For H4C8N (P-1), we look for the pressure that gives a minimum optical phonon frequency of 70 cm⁻¹ within 2 cm⁻¹. Each run is a calculation with rVV10 in the unnamed code. Runs are available at 0, 1, 2 and 3 GPa and at no other settings.

Starting at 0 GPa, the value comes out as 50 cm⁻¹. An extreme setting was tried first. Its result falls short of the target, which leaves settings on one side only. Next: 1 GPa, with 65 cm⁻¹. The value moved toward the target without reaching it. Continuing in the same direction, 2 GPa gives 74 cm⁻¹. No available setting meets the tolerance. The target of 70 cm⁻¹ falls between the results for the neighbouring settings 1 GPa and 2 GPa, and the closest result is that of 2 GPa, namely 74 cm⁻¹. Linear interpolation between the two places the target at about 1.6 GPa.